Selection from crystals of two elements for a given elastic constant C11

9 crystals of two elements are candidates. Target elastic constant C11: 372.0 GPa, within 9.0 GPa. Each is calculated in turn with PBE in the unnamed plane-wave code.

Mean nearest-neighbour distance for each candidate, from earlier calculations:

```
candidate         mean nearest-neighbour distance (Å)
YZn (CsCl type)                                3.1004
Si9C (I-4m2)                                   2.2572
AlN (wurtzite)                                 1.9025
AlSb (wurtzite)                                2.6923
ZrO2 (I4_1/amd)                                2.0829
YSe (rock salt)                                2.8851
FeCo (CsCl type)                               2.4641
Ge3Sb4 (Fd-3m)                                 2.7468
Al2Pt (I4/mmm)                                 2.6011
```

The choice is guided by earlier results for crystals of two elements: where the mean nearest-neighbour distance is larger, the elastic constant C11 is mostly lower.

The first candidate, YSe, gives 191.1 GPa. That is too low, so the next candidate has a smaller mean nearest-neighbour distance: Si9C, with 2.2572 Å. It gives 186.9 GPa. With Si9C the result moved away from the target. So mean nearest-neighbour distance is not all that counts, and the search continues. Since the result lies below the target, I pick AlN, whose mean nearest-neighbour distance is smaller at 1.9025 Å. It gives 372.9 GPa. This crystal meets the target of 372.0 GPa within tolerance. Search ends.